To establish the thickness of a hydrogen-capped film with (11-20) faces that gives Si2GeSn (R3m) a band gap of 1.915 eV, within 0.050 eV, a series of PBEsol calculations is run in the unnamed plane-wave code. Calculations are available only at 4.1, 6.1, 8.1 and 10.2 Å.

At 8.1 Å, the starting point, the calculation gives 1.026 eV.

The value is too low, and one run alone does not indicate the direction of change. A second run at 4.1 Å is therefore made, giving 1.926 eV.

The value is thus close enough to the target of 1.915 eV, and the search concludes.